Which of 16 crystals that contain aluminium has a Sommerfeld coefficient of 14.070 mJ/(K²·mol of atoms), within 0.500 mJ/(K²·mol of atoms)? The Sommerfeld coefficient is calculated one candidate at a time with PBEsol+DMFT in w2dynamics 1.1.5 on the bands of Quantum ESPRESSO 7.5. Relaxation of the structures was done earlier with PBEsol, not with the method used here. DMFT describes the paramagnet at 600 K.

Earlier calculations give the quasiparticle mass enhancement for each candidate. These values are listed below.

\begin{tabular}{lr}
\hline
candidate & mass enhancement \\
\hline
Mn3Al (P6\_3/mmc) & 3.21 \\
Mn4Al3 (I4/mmm) & 1.51 \\
Al3Co4Ge (Pmmm) & 1.54 \\
AlCo3 (Cu3Au type) & 1.97 \\
Al3Co4 (I4/mmm) & 2.35 \\
HfAlPd2 (P4/mmm) & 1.01 \\
Ti4Al3CoCu8 (P4/mmm) & 1.56 \\
AlFe (CsCl type) & 1.71 \\
TaAlCoRu (P4mm) & 1.30 \\
Zr3Al3Ag2Pd (P-62m) & 1.00 \\
Nb2AlN (R-3m) & 1.11 \\
Al3Fe4Ni (Cmmm) & 1.80 \\
TiAl10W (P312) & 1.17 \\
TaAlCoIr (P4mm) & 1.17 \\
V2Zn3Al3 (C222) & 1.89 \\
Ti2MnAl2FeNi2 (P-4m2) & 1.49 \\
\hline
\end{tabular}

In earlier results for crystals that contain aluminium, quasiparticle mass enhancement and Sommerfeld coefficient mostly rise together. We pick candidates with this in mind.

First candidate: Al3Fe4Ni. Result: 4.966 mJ/(K²·mol of atoms). To bring the value up, a crystal with a larger quasiparticle mass enhancement is chosen. This is Al3Co4 (2.35), which gives 13.751 mJ/(K²·mol of atoms). That is within the tolerance, so this crystal is the one sought. The search took two runs.